## Mean nearest-neighbour distance of Hf4AlN3 (P6_3/mmc) as a function of biaxial strain in the (0001) plane: locating a target value

The question addressed here is which biaxial strain in the (0001) plane gives Hf4AlN3 (P6_3/mmc) a mean nearest-neighbour distance of 2.3366 Å, to within 0.0008 Å. Runs are carried out with PET-MAD-S 1.6 in UPET 0.3.1. Calculations can be run only at the following settings: 0, +0.5, +1 and +1.5 %.

The first run, at +1.5 %, gives 2.3427 Å. The value so far is too high. Since stretching a crystal usually moves its atoms apart, the next setting lies on the side this indicates, and +1 % gives 2.3387 Å. The last step went the right way but not far enough, so the next run is at +0.5 %, further on. It gives 2.3349 Å. No setting meets the tolerance. The target of 2.3366 Å lies between the results for the neighbouring settings +0.5 % and +1 %, but neither is close enough. The nearer is +0.5 %, at 2.3349 Å. A straight line between the two results reaches the target at about +0.72 %.